Matching a set effective hole mass within a group of sheets that contain sulfur

An effective hole mass of 0.225 mₑ, within 0.010 mₑ, is sought among 8 sheets that contain sulfur. Candidates are calculated one after another with PBE in SIESTA 5.4.2.

The following table shows the band gap for each candidate, taken from earlier calculations.

| candidate | band gap (eV) |
|---|---|
| BiSBr | 1.630 |
| Sn4SeS7 | 1.317 |
| GaSBr | 1.485 |
| Hf4SeS7 | 1.091 |
| Hf3Se2S4 | 0.935 |
| Zr3HfS8 | 1.155 |
| Zr3TiS8 | 0.705 |
| Ge4SeS7 | 0.496 |

Earlier results for sheets that contain sulfur show that those with a larger band gap mostly have a larger effective hole mass. This trend guided the choice of candidates.

Zr3HfS8 is calculated first. Its effective hole mass comes out as 0.258 mₑ. This lies above the target. A smaller band gap is needed. Hf4SeS7 has 1.091 eV and gives 0.242 mₑ. The result is above the target. So the next candidate has a smaller band gap: Hf3Se2S4, at 0.935 eV. It gives 0.220 mₑ. This is the crystal that was looked for. No further crystals were checked.